To find at which biaxial strain in the (0001) plane the mean nearest-neighbour distance of LaIr3Si2 (P6/mmm) comes to 2.581 Å, within 0.001 Å, we ran calculations with PET-MAD-S 1.6 in UPET 0.3.1. Only the settings -3, -2, -1 and 0 % can be used for the calculations.

A first run at 0 % gives 2.587 Å. With the result too high, the choice of the next setting follows from the fact that stretching a crystal usually moves its atoms apart. Running -1 % gives 2.581 Å. With this result inside the tolerance, the search for 2.581 Å is complete after two runs.